This section searches 10 silver-doped crystals for a crystal with a change in volume per atom of -0.536 %, allowing a deviation of 0.100 %. Calculations with PET-OMAD-S in UPET are carried out for one candidate after another. For each candidate, the distance to the site's neighbours has already been calculated. These values are given in the table that follows.

```
candidate	crystal structure	defect	mean distance to neighbours (Å)
SrPb3Se2S2	R-3m	Ag-doped, cell of 32 atoms	2.94
Cd2SnSeS2	I4mm	Ag-doped, cell of 30 atoms	2.75
CaAl8Au4Si	P4mm	Ag-doped, cell of 28 atoms	2.58
BaMg2P2	P-3m1	Ag-doped, cell of 30 atoms	2.67
CdZnS2	P-4m2	Ag-doped, cell of 32 atoms	2.48
SnPbTeS	R3m	Ag-doped, cell of 28 atoms	2.92
CaCu2O3	Pmmn	Ag-doped, cell of 48 atoms	2.17
SrCaZn4P4	C2/m	Ag-doped, cell of 30 atoms	2.52
Mg16ScAl12	I-43m	Ag-doped, cell of 29 atoms	3.25
PdPtSi	half-Heusler	Ag-doped, cell of 24 atoms	2.51
```

Among silver-doped crystals, a larger distance to the site's neighbours has mostly gone with a smaller change in volume per atom in earlier results, and the search makes use of this.

The calculation for Ag-doped SnPbTeS, the first candidate, gives -2.071 %.

This is too low, so the next candidate should have a smaller distance to the site's neighbours: Ag-doped CaAl8Au4Si, with 2.58 Å. It gives 0.206 %.

A linear estimate from the last two results suggests a distance to the site's neighbours of roughly 2.69 Å. The closest remaining candidate is Ag-doped BaMg2P2 (2.67 Å), which yields -0.555 %.

This crystal meets the target of -0.536 % within the tolerance, and the search ends after three runs.